### Search over biaxial strain in the (11-20) plane for a target strain normal to the plane of MgTe (wurtzite)

It is to be determined at which biaxial strain in the (11-20) plane the strain normal to the plane of MgTe (wurtzite) is 1.04 %, with a tolerance of 0.20 %. SCAN calculations in VASP are used for this. Runs are possible at -2, -1, +1 and +2 % and at no other settings.

A first run was made at +1 %, giving −0.95 %.
The value obtained so far is too low. Since a crystal that is stretched in a plane usually gets thinner across it, the next run is made with −2 %, which gives 2.15 %.
The linear estimate based on the last two runs is about −0.9 %. Since −1 % is the nearest available setting, it was chosen, giving 1.04 %.
The tolerance is met, so the search is ended here.

The runs reported so far are collected in the following table, in the order in which they were made.

```
strain (%)  normal strain (%)
1                       −0.95
−2                       2.15
−1                       1.04
```